We want the biaxial strain in the (111) plane at which ZnCu (CsCl type) has a density of 8.931 g/cm³, give or take 0.030 g/cm³. I used PBEsol in the unnamed plane-wave code to find it. At the moment the only settings I can compute are -2, -1, 0, +1 and +2 %.

At 0 %, the first result is 8.701 g/cm³. The current value is too low. The relevant fact here is that stretching a crystal usually lowers its density. Following it, the next setting is -2 %. That run gives 8.951 g/cm³. That is close enough to the target of 8.931 g/cm³, and I stopped there. By interpolation between the runs, 8.931 g/cm³ falls at about -1.84 %.